Exercise: at which thickness of a film with (100) faces does the ionisation energy of GeO2 (rutile) reach 8.572 eV, within 0.010 eV? We answer this with PBE calculations in VASP 6.6.1. Consider only 4.5, 6.7, 9 and 11.2 Å, since runs at any other setting are not possible here.

The first run, at 9 Å, gives 8.338 eV. This is too low. One run does not show which direction raises the value, so a second run is made at 11.2 Å. It gives 8.279 eV. Wrong direction. We try 6.7 Å instead, which gives 8.438 eV. Right direction, too small a step. At 4.5 Å the calculation gives 8.578 eV. The tolerance is satisfied, and the search is complete.